# Determination of the pressure at which HfTi2TaSi4 (Pmmm) attains a specified mean nearest-neighbour distance

For HfTi2TaSi4 (Pmmm), runs with PET-OMat-S in UPET 0.3.1 were used to locate the pressure that gives a mean nearest-neighbour distance of 2.588 Å ± 0.004 Å. The search is restricted to the computed settings, namely 0, 3, 6 and 12 GPa.

The search begins at 12 GPa, where the result is 2.577 Å.

As pressure usually brings the atoms closer together, and the value obtained so far was too low, the search continued with 3 GPa. The result was 2.605 Å.

On a straight line through the last two results, the target lies at approximately 8.5 GPa. At 6 GPa, the closest available setting, the value is 2.595 Å.

The closest result, 2.595 Å, was obtained with 6 GPa, but it is not within the tolerance. Neither is the result of the neighbouring setting. The two settings, 6 GPa and 12 GPa, give values on either side of 2.588 Å, and a linear estimate places the target at approximately 8.3 GPa.